Selection of crystals that contain antimony by minimum direct gap

The search seeks, among 15 crystals that contain antimony, one with a minimum direct gap of 0.31 eV to within 0.07 eV, calculating each candidate in turn with PBE in VASP 6.6.1.

Earlier calculations give the following mean nearest-neighbour distances for the candidates.

| candidate | structure | mean nearest-neighbour distance (Å) |
|---|---|---|
| Al5InSb6 | P31m | 2.7082 |
| K2NbSbO6 | Fm-3m | 2.1716 |
| Sb4Te3S3 | C2/m | 2.8166 |
| Ba2AgSb | Heusler | 3.6155 |
| Al6SbAs4P | Cm | 2.4606 |
| LiCu2SbI6 | P4/m | 2.9708 |
| Ba2Sb2O5 | P2_1/c | 2.1466 |
| GaBSbP | R3m | 2.1555 |
| ScAl2GaSb4 | Cm | 2.7161 |
| KNaNbSbO6 | F-43m | 2.1577 |
| Al2In3Sb3P2 | Imm2 | 2.6326 |
| Al4GaSb5 | Cm | 2.6959 |
| TaPb2SbS6 | C2/m | 2.5718 |
| Al3GaSb2As2 | Fmm2 | 2.5585 |
| B5SbP4 | Imm2 | 1.9870 |

The choice is guided by earlier results for crystals that contain antimony, in which the minimum direct gap is mostly smaller where the mean nearest-neighbour distance is larger.

Calculation begins with ScAl2GaSb4, whose minimum direct gap is 0.74 eV.

The value is too high. LiCu2SbI6 is calculated next, because its mean nearest-neighbour distance of 2.9708 Å is larger. The result is 0.28 eV.

At 0.28 eV, LiCu2SbI6 meets the target of 0.31 eV in two runs.